Aim of this series: pick out, from 10 films that contain zinc, a crystal with a work function of 4.350 eV within 0.020 eV, calculating one candidate at a time with PBE in VASP.

For each candidate the mean nearest-neighbour distance had been calculated before. The table gives these values.

```
candidate        crystal structure                     film  mean nearest-neighbour distance (Å)
Zn2Ni3Ag(110)                    –  12 Å, Ag at the surface                                 2.49
Mn2ZnNi(110)                P4/mmm                    6.2 Å                                 2.51
ZnFeNiSn(110)                 P4mm                    8.6 Å                                 2.53
ZnNi4HgSi2(110)                  –   8 Å, Zn at the surface                                 2.41
ZnHgO2(110)                   Cmmm                   12.2 Å                                 2.03
ZnCdO2(110)                 P4/mmm                    4.6 Å                                 2.17
ZnNi2Cu(110)               Heusler                    6.1 Å                                 2.45
ZnNi(110)                   P4/mmm                   11.5 Å                                 2.50
TiZn(110)                CsCl type                    4.4 Å                                 2.64
Mg4ZnPd(100)                  C2/m                   15.1 Å                                 2.77
```

Earlier results for films that contain zinc showed that those with a larger mean nearest-neighbour distance mostly had a smaller work function. This guided the choice of candidates.

The search began with ZnNi(110). Result: 4.477 eV. Result too high. Moved to a larger mean nearest-neighbour distance with ZnFeNiSn(110) (2.53 Å): 4.349 eV. Its result lay within the tolerance, so this was the crystal looked for. The search ended after two runs.